The question is at what biaxial strain in the (001) plane the volume per atom of Si3Ge4Sn (Cm) equals 24.6 Å³, give or take 0.1 Å³. Each run is a GFN1-xTB calculation in tblite. The choice is limited to -0.8, 0, +0.8 and +1.6 %. Settings in between can't be run.

Run one is at 0 % and yields 24.1 Å³. The value so far is too low. Since stretching a crystal usually gives it more volume, the next setting to try is +1.6 %. It gives 24.6 Å³. That matches 24.6 Å³ within the tolerance, so no more runs are needed.